Search for the biaxial strain in the (001) plane that yields a target volume per atom in WB (I4_1/amd)

This search addresses the biaxial strain in the (001) plane at which WB (I4_1/amd) attains a volume per atom of 10.490 Å³ (tolerance 0.020 Å³), using VASP at the PBEsol level. Runs could be performed at -1.6, -0.8, 0, +0.8 and +1.6 % only.

The search is started at 0 %, where 10.280 Å³ is obtained.

+0.8 % was tried next, because the value so far was too low and stretching a crystal usually gives it more volume. It gave 10.378 Å³.

From a straight line through the two most recent results, the target is expected at about +1.71 %. At +1.6 %, the nearest available setting, 10.482 Å³ is obtained.

The tolerance is therefore satisfied, and the search was completed after three runs.

The runs are summarized below in chronological order.

| strain (%) | volume per atom (Å³) |
|---|---|
| 0 | 10.280 |
| 0.8 | 10.378 |
| 1.6 | 10.482 |